**The maximum zone-centre phonon frequency without LO shift of crystals with the zinc-blende structure and a search for a target value**

Which of 14 crystals with the zinc-blende structure has a maximum zone-centre phonon frequency without LO shift of 232.08 cm⁻¹, within 20.00 cm⁻¹? We calculate the maximum zone-centre phonon frequency without LO shift with SCAN in VASP, one candidate at a time.

For each candidate we already know the mean atomic mass. The table lists it.

\begin{tabular}{lr}
\hline
candidate & mean atomic mass (u) \\
\hline
AlAs & 51 \\
InN & 64 \\
AlP & 29 \\
CdO & 64 \\
InP & 73 \\
BP & 21 \\
GaP & 50 \\
MgTe & 76 \\
HgO & 108 \\
HfC & 95 \\
ZnTe & 96 \\
GaAs & 72 \\
AlSb & 74 \\
GeSn & 96 \\
\hline
\end{tabular}

Among crystals with the zinc-blende structure, a higher mean atomic mass mostly goes with a lower maximum zone-centre phonon frequency without LO shift, according to earlier results. That helps us pick the next candidate.

First candidate: BP. Its maximum zone-centre phonon frequency without LO shift is 837.15 cm⁻¹.

This is too high, so we go to a crystal with a higher mean atomic mass. That is HgO, with 108 u. Its result is 174.89 cm⁻¹.

The result is too low. We move to a lower mean atomic mass and take ZnTe (96 u). It gives 182.78 cm⁻¹.

Draw a straight line through the last two results. It reaches the target near a mean atomic mass of 21 u. The closest remaining candidate is AlP (29 u), and it gives 440.03 cm⁻¹.

Using a straight line through the last two results, we aim for a mean atomic mass near 83 u. The best match left is MgTe, at 76 u. It gives 240.62 cm⁻¹.

So the search ends here, after five runs. This is the crystal we wanted.